# Finding the biaxial strain in the (110) plane at which NaTl (Fd-3m) reaches a target Fermi velocity

We determine at what biaxial strain in the (110) plane the Fermi velocity of NaTl (Fd-3m) comes to 6.36 ×10⁵ m/s within a tolerance of 0.02 ×10⁵ m/s. The calculations are carried out with r2SCAN in the unnamed code. Before these calculations, the crystal structures had been relaxed with PBE. Within the present set of calculations, the setting can take only the values 0, +1, +2 and +3 %, and values in between are not accessible.

Starting at 0 %, we obtain 6.80 ×10⁵ m/s. The extreme setting used in the first run produced a value that was too high, which leaves only one side of the range open. The run with +1 % follows and gives 6.64 ×10⁵ m/s. Drawing a straight line through the two most recent results, we estimate that the target is reached near +2.7 %. We therefore run at +3 %, the closest available setting, and obtain 6.35 ×10⁵ m/s. With this value inside the tolerance, the search is complete after three runs.

The runs described above are listed in the table below in the order in which they were carried out.

```
strain (%)  mean Fermi velocity (×10⁵ m/s)
0                                     6.80
1                                     6.64
3                                     6.35
```